Pressure as a route to a target lattice parameter c in Mg2IBr3 (P3m1)

The question here is the pressure at which Mg2IBr3 (P3m1) attains a lattice parameter c of 12.3523 Å, within 0.0400 Å, and it is answered by calculations with PET-OMat-S+D3(BJ) in UPET. Runs could be performed at 0, 1, 2 and 3 GPa and at no other settings.

A first calculation at 3 GPa gives 12.0633 Å.

The value so far was too low. Since pressure usually shortens the lattice parameters, the next run moved to 1 GPa, which gave 12.4226 Å.

The target lies between the results at 1 GPa and 3 GPa, so the next run is at 2 GPa, between the two. It gives 12.2234 Å.

For the neighbouring settings 1 GPa and 2 GPa, the results fall on either side of 12.3523 Å and both lie outside the tolerance. 1 GPa is the closer, with 12.4226 Å. A straight line between the two results meets the target at about 1.4 GPa.